**Matching a wanted volume per atom within crystals of four elements**

Among 11 crystals of four elements, one with a volume per atom of 30.347 Å³, within 0.600 Å³, is sought. Calculations use LDA in VASP 6.6.1, for one candidate at a time.

Each candidate is listed below with its known mean atomic mass.

```
candidate   structure  mean atomic mass (u)
GaIn5As3P3         Pm                  80.1
TaNbCu2O6         R-3                  49.7
ScCoTeSe         P3m1                  77.6
CuAgAuSn        F-43m                 121.8
NbCoRuMo         Pmmm                  87.2
CdHgTeSe         Pmm2                 129.9
K2SnBi2S6       P-31m                  73.4
Al2In2As3P         Pm                  67.4
YNiBC          P4/nmm                  42.6
Mn6ZnGeC2      P4/mmm                  49.2
Ca2TaAlO6      P4/mmm                  38.4
```

Among crystals of four elements, earlier results link a higher mean atomic mass to a larger volume per atom in most cases. This guides the search. The first candidate is Al2In2As3P. Its volume per atom comes out at 24.117 Å³. The result is too low. We turn to a higher mean atomic mass and choose NbCoRuMo (87.2 u). It yields 13.791 Å³. The calculation for NbCoRuMo moved away from the target. So the rule based on the mean atomic mass does not always hold. The search proceeds. Since the result is too low, CdHgTeSe comes next. Its mean atomic mass of 129.9 u is higher. The calculation gives 30.500 Å³. The crystal matches the target within the tolerance. The search ends.